For Sc2Te2Se (P-6m2), the biaxial strain in the (0001) plane is changed until the density comes to 4.96 g/cm³, within 0.02 g/cm³. Method: PET-OMAD-S. Program: UPET. Runs are available only at -2, -1, 0, +1 and +2 %.

At 0 %, the first run gives 4.78 g/cm³. The value is too low, and stretching a crystal usually lowers its density. So -1 % comes next. It gives 4.87 g/cm³. The last two runs, joined by a straight line, point to about -2.0 %. The closest available setting is -2 %, which gives 4.96 g/cm³. That is close enough to 4.96 g/cm³. Search done after three runs.